This search asks at which biaxial strain in the (0001) plane the product of resistivity and mean free path of Ag (P6_3/mmc) reaches 8.217 ×10⁻¹⁶ Ω m², within 0.020 ×10⁻¹⁶ Ω m². PBEsol calculations in VASP 6.6.1 answer it. Runs exist only at the following settings: -4.5, -3, -1.5 and 0 %.

The first run, at 0 %, gives 8.442 ×10⁻¹⁶ Ω m².

A value that is too high at the outermost setting leaves only one direction open. The search therefore tries -3 % next and obtains 8.204 ×10⁻¹⁶ Ω m². This meets the target. The answer is -3 %, which gives 8.204 ×10⁻¹⁶ Ω m².